### Setting the band gap of CdF2 (fluorite) by adjusting the pressure

Question: for which pressure is the band gap of CdF2 (fluorite) equal to 4.06 eV, within 0.01 eV? I settle it with calculations at the r2SCAN level in GPAW. Only the following settings can be computed: 0, 4, 8 and 12 GPa.

The first run, at 0 GPa, gives 3.77 eV. I began with the setting at the end of the range. The value there is too low, so the remaining candidates all lie on one side, and I continue with 8 GPa, which gives 3.98 eV. I draw a straight line through the last two results. It meets the target near 11.0 GPa, so I run at 12 GPa, the closest setting, and get 4.06 eV. I am now within the tolerance of the target and stop after three runs.

Here is the full list of runs, kept in the order I ran them.

| pressure (GPa) | band gap (eV) |
|---|---|
| 0 | 3.77 |
| 8 | 3.98 |
| 12 | 4.06 |